Which of these 12 crystals of space group Pm has a band gap of 1.4 eV, within 0.2 eV? The band gap is calculated with mBJ in VASP, one candidate at a time. The structures used here come from an earlier relaxation with PBEsol. For every candidate, the mean atomic mass is known in advance. Here it is:

| candidate | mean atomic mass (u) |
|---|---|
| TaSbO5 | 54.67 |
| Al3GaO6 | 24.67 |
| K2IClO6 | 33.65 |
| GaAl3N4 | 25.84 |
| Al3Ga5In2N10 | 39.96 |
| ZrSi2GeO8 | 29.00 |
| HfSi2GeO8 | 36.27 |
| RbNaH2O2 | 23.75 |
| Ge3SnSe4 | 81.56 |
| Ca12AsP3N4 | 35.24 |
| Ga3In3Sb3As2P | 91.64 |
| WPbO5 | 67.29 |

As a guide, earlier results show that crystals of space group Pm with a higher mean atomic mass mostly have a smaller band gap.

Starting with Al3GaO6, the calculation gives 5.1 eV. Since the result is above the target, a crystal with a higher mean atomic mass comes next. WPbO5, at 67.29 u, gives 1.5 eV. That matches 1.4 eV within the tolerance, so this crystal is the one sought, found after two runs.